The aim is to find which of 15 crystals that contain tin has a band gap of 3.04 eV, within 0.10 eV. The band gap is calculated with PBE0@PBE in GPAW, one candidate at a time. The calculations start from structures that had previously been relaxed with PBE+D3(BJ).

Each candidate's mean atomic mass, which is already available, is given in the table below.

| candidate | structure | mean atomic mass (u) |
|---|---|---|
| Sn2SeS3 | Cm | 68.76 |
| Na2SnH6O6 | R-3 | 17.78 |
| SrSnO2 | P4mm | 59.58 |
| PtSnS4 | P2/m | 73.67 |
| Zr2Hf2SnS10 | P-3m1 | 65.25 |
| HfSn2Se6 | C2/m | 98.86 |
| Sn2Se3S | Cm | 84.40 |
| SiSnS4 | P2/m | 45.84 |
| PtSnS4 | C2/m | 73.67 |
| SnSeS | P2/m | 76.58 |
| Ca2CdSnCl8 | P4mm | 49.57 |
| Sn2BrN | Pmn2_1 | 82.83 |
| SnS2 | CdI2 type | 60.94 |
| Sn3Se2S4 | P3m1 | 71.37 |
| SnPbO2 | P4mm | 89.48 |

In earlier results for crystals that contain tin, candidates with a higher mean atomic mass have mostly had a smaller band gap. This is used here to narrow the choice.

The first candidate is PtSnS4 (C2/m), and its band gap comes out as 1.84 eV.

Since the last result is too low, Ca2CdSnCl8 is chosen next for its lower mean atomic mass of 49.57 u. The calculation gives 3.71 eV.

A straight line through the last two results puts the target at a mean atomic mass of about 58.20 u. Of the candidates left, SrSnO2 (59.58 u) comes nearest, and it gave 2.00 eV.

No untried candidate has a mean atomic mass between 49.57 u and 59.58 u, which is the range that the results and the search rule point to. The nearest value found was 3.71 eV, for Ca2CdSnCl8. For this reason the search is closed without a match.